Screening crystals of two elements for a target minimum optical phonon frequency

The task is to identify which of 11 crystals of two elements has a minimum optical phonon frequency of 69 cm⁻¹, within 3 cm⁻¹. The minimum optical phonon frequency is calculated with AM05 in VASP, one candidate at a time.

The table below lists the volume per atom of the candidates, taken from earlier calculations.

```
candidate,structure,volume per atom (Å³)
Si5Ge3,Pmm2,21.144
CuRh3,Pmmm,12.951
ThNi2,cubic Laves,15.604
GeS2,I-42d,24.808
AlIr3,Cu3Au type,13.881
NiS,NiAs type,12.699
CdTe,wurtzite,34.680
SiGe,P-6m2,21.275
Cu2O,Pn-3m,12.675
GeN2,Pa-3,8.673
Al2Ru,Fddd,13.677
```

For crystals of two elements, earlier results indicate that the minimum optical phonon frequency is mostly lower where the volume per atom is larger. This trend is used to choose the next candidate.

Starting with Si5Ge3, one obtains a minimum optical phonon frequency of 80 cm⁻¹.

The value is above the target. A larger volume per atom is therefore sought, and SiGe (21.275 Å³) is calculated next, giving 70 cm⁻¹.

This result matches the target within the tolerance, so the crystal is the one being looked for. The search required two runs.